We searched for the share of Mg replaced by Cd at which MgZnO2 (R3m) had a lattice parameter a of 3.3241 Å, allowing a deviation of 0.0060 Å. All runs used PBEsol in the unnamed plane-wave code. We could only run calculations at 0, 33.3, 66.7 and 100 %, so we limited the search to these settings.

At 0 %, the first calculation gave 3.2319 Å.

We had started at one end of the range, and the result there was already too low. Because no setting lay further out on that side, the search could only continue in the other direction. The next run used 33.3 % and returned 3.2805 Å.

A linear estimate from the last two runs put the target near 63 %. We used 66.7 %, the closest setting we could take, and obtained 3.3226 Å.

This was within the tolerance, so the search stopped here.